## Finding the biaxial strain in the (001) plane that gives Ge5SnN8 (Pm) a chosen density

We want to find the biaxial strain in the (001) plane at which Ge5SnN8 (Pm) has a density of 5.46 g/cm³, give or take 0.02 g/cm³. To do so, we run calculations with r2SCAN in VASP 6.6.1. It helps to keep in mind that the calculations cover just -3.6, -2.4, -1.2 and 0 %, and nothing beyond these settings.

The search opens at -1.2 %, with a result of 5.49 g/cm³. With the current result too high, physics offers a clear hint: stretching a crystal usually lowers its density. Following that hint, the search moves to 0 %, which gives 5.40 g/cm³. No available setting hits the target. The neighbouring settings -1.2 % and 0 % bracket 5.46 g/cm³, yet both results miss it by more than the tolerance allows. The nearest is -1.2 %, which gives 5.49 g/cm³, and a linear estimate between them places the target at roughly -0.8 %.